The strain normal to the plane of PtRu (WC type) as we varied the biaxial strain in the (11-20) plane

We used GPAW with r2SCAN to work out which biaxial strain in the (11-20) plane gave PtRu (WC type) a strain normal to the plane of 1.6 %, allowing 0.3 % either way. Only the settings -3, -1.5, +1.5 and +3 % are admissible for the calculations.

The first run, at +3 %, gave -2.5 %.

Since a crystal that is stretched in a plane usually gets thinner across it, and our value was too low, we went to -1.5 % next. It came out at 1.8 %. So we had hit the target within the tolerance and stopped.